Objective: find the thickness of a film with (110) faces at which the band gap of LiCl (rock salt) reaches 4.647 eV, within 0.030 eV. Method: PBEsol calculations in Quantum ESPRESSO. Runs are available only at the following settings: 5.4, 9, 12.6 and 16.1 Å.

The first run, at 9 Å, gives 5.061 eV. With the value too high and no direction yet known, the next setting is 5.4 Å. Result: 4.649 eV. This is within tolerance of the target, and the search ends.